For Bi2SeO2 (I4/mmm), the strain along [001] under uniaxial stress is sought at which the volume per atom comes to 19.32 Å³, with a tolerance of 0.02 Å³. Each run uses PBE as implemented in VASP 6.6.1. The available runs are restricted to the settings -1.5, -0.75, 0, +0.75 and +1.5 %.

At -1.5 %, the first run yields 18.95 Å³. The last value was too low. Because stretching a crystal usually gives it more volume, the search continued at 0 %, where the value is 19.12 Å³.

The last two results, joined by a straight line, reach the target at roughly +1.76 %. At +1.5 %, the nearest available setting, the result is 19.31 Å³. The result agrees with the target of 19.32 Å³ within the tolerance, so no further run is needed.